To find which of 9 crystals of space group P6_3/mmc reaches a minimum direct gap of 2.8 eV within 0.1 eV, the candidates are calculated in turn with SCAN in VASP.

Each candidate's mean atomic mass is already known. The table below lists these values.

```
candidate  mean atomic mass (u)
ScN                        29.5
NaLiO                      15.3
CaHCl                      25.5
AlN                        20.5
CaHBr                      40.3
InI                       120.9
PbS                       119.6
CsO                        74.5
CaHI                       56.0
```

In earlier results for crystals of space group P6_3/mmc, the minimum direct gap mostly falls as the mean atomic mass rises, so that a higher mean atomic mass goes with a smaller minimum direct gap. The candidates are chosen accordingly. Starting with NaLiO, the calculated minimum direct gap is 4.0 eV. Because the value is too high, the search turns to CsO, which has a higher mean atomic mass (74.5 u). The calculation gives 2.6 eV. The last two results, joined by a straight line, meet the target at a mean atomic mass of about 66.0 u. Of the remaining crystals, CaHI (56.0 u) is closest. It gives 3.9 eV. At this point the workflow stops. The rule used to choose candidates, together with the results gathered, places the wanted mean atomic mass between 56.0 u and 74.5 u. None of the candidates not yet computed has a value in that interval, so no further run is started. The nearest result was that of CsO, 2.6 eV.